To find the biaxial strain in the (001) plane for which the elastic constant C13 of ScInN2 (P-4m2) is 121.9 GPa (within 0.5 GPa), I ran a series of PBEsol calculations in Quantum ESPRESSO. Only -2, -1, 0, +1 and +2 % can be used as settings.

At 0 %, the first calculation yields 122.9 GPa. The first result exceeds the target. To find out which way to go, I made a second run at -1 % and obtained 125.3 GPa. That moved the result away from the target, so the next run was on the other side, at +2 %. It yields 118.6 GPa. With the target between the values at 0 % and +2 %, I chose +1 %, which lies between these settings, and obtained 120.6 GPa. No available setting meets the tolerance. The target of 121.9 GPa lies between the results for 0 % and +1 %, which are neighbouring settings, but neither is close enough. The closer of the two is 0 %, with 122.9 GPa. A straight line between the two results reaches the target at about +0.4 %.

I summarize every run from this section in the following table, in the order in which it was made.

```
strain (%)  C13 (GPa)
0               122.9
-1              125.3
2               118.6
1               120.6
```